**Searching crystals that contain aluminium for a target effective hole mass**

11 crystals that contain aluminium are candidates. Target effective hole mass: 0.252 mₑ, within 0.050 mₑ. Each is calculated in turn with LDA in FLEUR MaX-R8.1. Before these runs, each structure was relaxed with r2SCAN.

The table gives the band gap of each candidate, taken from earlier calculations.

| candidate | structure | band gap (eV) |
|---|---|---|
| AlGa5N6 | R3 | 2.28 |
| AlP | wurtzite | 1.80 |
| SrHfAl2O6 | P4/mmm | 2.09 |
| Sc2AlIn3N6 | C2/m | 1.92 |
| AlSb | wurtzite | 0.91 |
| La2YAl3O9 | P-3m1 | 3.17 |
| Al4As3P | P-43m | 1.25 |
| AlAgSiS4 | I-4 | 2.58 |
| SrTiAl2O6 | P4/mmm | 0.36 |
| GaAlSb2 | P-4m2 | 0.32 |
| ZnAlAsSe | R3m | 1.21 |

The choice is guided by earlier results for crystals that contain aluminium: where the band gap is larger, the effective hole mass is mostly larger.

AlP first: 0.428 mₑ.

The result is too high, so ZnAlAsSe follows, its band gap smaller at 1.21 eV. Result 0.221 mₑ.

This is the crystal sought, found after two runs.